# Matching a wanted density of states near the Fermi level within a set of crystals that contain nickel

This brief records a search among 13 crystals that contain nickel for a density of states near the Fermi level of 0.38 states/eV per atom (tolerance 0.04 states/eV per atom). Each candidate is calculated in turn with SIESTA at the PBEsol level. The crystal structures had been relaxed beforehand with PBE. The candidates and their mean atomic mass, which is already known, are given below.

| candidate | mean atomic mass (u) |
|---|---|
| BaCoNiAs2 (I-4m2) | 81.0 |
| CoNiPt2 (Pmmm) | 126.9 |
| Ga3Ni2 (P-3m1) | 65.3 |
| CoNiSi2 (Pmm2) | 43.4 |
| LaNi2SiSn (I4mm) | 80.6 |
| Ni2PdPt (R-3m) | 104.7 |
| MnNiTeSe (P3m1) | 80.1 |
| FeNiPdPt (Pmmm) | 104.0 |
| Ni2RuGe (Heusler) | 72.8 |
| Ni3Sn2Sb2 (C2/m) | 93.9 |
| Co2Ni2Si3Ge (Pm) | 49.0 |
| BaNi2As2 (C2/m) | 80.9 |
| LaYNi2S6 (P4/mmm) | 53.8 |

Previous calculations on crystals that contain nickel show that a higher density of states near the Fermi level is mostly found together with a higher mean atomic mass. The next candidate is chosen with this in mind.

1. FeNiPdPt is calculated first. Its density of states near the Fermi level is 0.82 states/eV per atom.
2. The last value being too high, MnNiTeSe follows, with a lower mean atomic mass of 80.1 u. It returns 0.47 states/eV per atom.
3. The straight line through the two most recent results reaches the target near a mean atomic mass of 74.0 u. Ni2RuGe, with 72.8 u, is the closest candidate left. Its result is 1.39 states/eV per atom.
4. Against expectation, Ni2RuGe gives a value further from the target. Mean atomic mass evidently does not decide the outcome alone, and the search proceeds. Since the value exceeds the target, the next candidate has a lower mean atomic mass. This is CoNiSi2 (43.4 u), which yields 0.39 states/eV per atom.

This is the crystal that was sought, and the search ends here.